### Finding the share of Zr replaced by Sn that gives Zr3HfO8 (P-42m) the formation energy we want

At which share of Zr replaced by Sn does Zr3HfO8 (P-42m) reach a formation energy of −2.422 eV/atom, within 0.070 eV/atom? We answer that by running PBE calculations in Quantum ESPRESSO. We can only run it at 0, 33.3, 66.7 and 100 %, so those are the settings to pick from.

Our first run is at 0 %, and it comes out at −3.421 eV/atom.

Here the first run already used the outermost setting and landed too low. With only one side left to try, we take 66.7 %, and the result is −2.458 eV/atom. This result meets the target within the tolerance, and with two runs made, we're finished.